Matching a target minimum direct gap within a set of crystals of space group Amm2

Our target is a minimum direct gap of 3.274 eV, within 0.100 eV, among 12 crystals of space group Amm2. Candidates are calculated one at a time with PBEsol in VASP.

The following table collects the formation energy for each candidate, as obtained in earlier calculations.

| candidate | formation energy (eV/atom) |
|---|---|
| Ca8Bi3AsO2 | -1.62 |
| HfGe3O8 | -2.04 |
| Zr2GaTlO6 | -2.42 |
| KLaHf2O6 | -3.40 |
| Ga3AlAs4 | -0.34 |
| BaHf2PbO6 | -3.07 |
| NaLaSn2O6 | -2.19 |
| KYHf2O6 | -3.33 |
| LiNbO3 | -2.58 |
| ZrHfGe2O8 | -2.45 |
| KScHf2O6 | -3.22 |
| SnH5CI3N2 | -0.46 |

Earlier work on crystals of space group Amm2 shows that their formation energy and minimum direct gap mostly move in opposite directions: a higher formation energy tends to mean a smaller minimum direct gap. This informs our choice. We begin with BaHf2PbO6, whose minimum direct gap comes out at 3.881 eV. The value lies above the target, so we move to LiNbO3, whose higher formation energy of -2.58 eV/atom should help. It gives 3.275 eV. The result falls within the tolerance, so this is the crystal the search was after.